# Screening crystals with the wurtzite structure for a target elastic constant C13

The task was to identify which of 12 crystals with the wurtzite structure has an elastic constant C13 of 25.63 GPa within 4.00 GPa. The elastic constant C13 was computed successively for individual candidates with LDA in GPAW 26.7.0. Earlier calculations provide the mean nearest-neighbour distance for all candidates, as summarised below.

```
candidate	mean nearest-neighbour distance (Å)
AlAs	2.438
InAs	2.603
BN	1.548
GaN	1.953
ZnO	1.938
GaP	2.351
InN	2.132
MgTe	2.756
SiSn	2.568
BAs	2.046
CdS	2.488
CdO	2.152
```

Earlier results for crystals with the wurtzite structure show that those with a larger mean nearest-neighbour distance mostly have a lower elastic constant C13. This trend was used to guide the choice among the candidates.

The first candidate, InAs, gives an elastic constant C13 of 33.91 GPa.

As the result exceeds the target, we turned to a crystal with a larger mean nearest-neighbour distance, namely MgTe (2.756 Å), which yields 26.72 GPa.

As this value matches the target within the tolerance, the search ends with this crystal, after two runs in total.